A value of the thickness of a film with (11-20) faces is sought for which Si3C (P3m1) has a surface energy of 0.583 J/m², within 0.010 J/m². The surface energy is calculated with PBEsol using VASP. Only the settings 6.7, 8.4, 10.1 and 11.8 Å can be used for runs.

Starting at 8.4 Å, the calculation yields 0.729 J/m². The value is above the target, and the direction of change is not yet known, so 11.8 Å is tried next. It gives 0.585 J/m². The result agrees with the target, 0.583 J/m², to within the tolerance. The search is therefore stopped.